The strain along [0001] under uniaxial stress that gives La2ScAlO6 (R-3) a chosen minimum direct gap

Here, PBEsol calculations in Quantum ESPRESSO locate the strain along [0001] under uniaxial stress that gives La2ScAlO6 (R-3) a minimum direct gap of 4.212 eV to within 0.020 eV. Only the settings -4.5, -3, -1.5 and 0 % are available for this search.

The first run, at 0 %, gives 4.432 eV. The first result, from a setting at the end of the range, lies above the target. The remaining settings all lie on one side, and the search picks −3 % from them. This run returns 4.221 eV. The value falls within the tolerance of the target, which ends the search.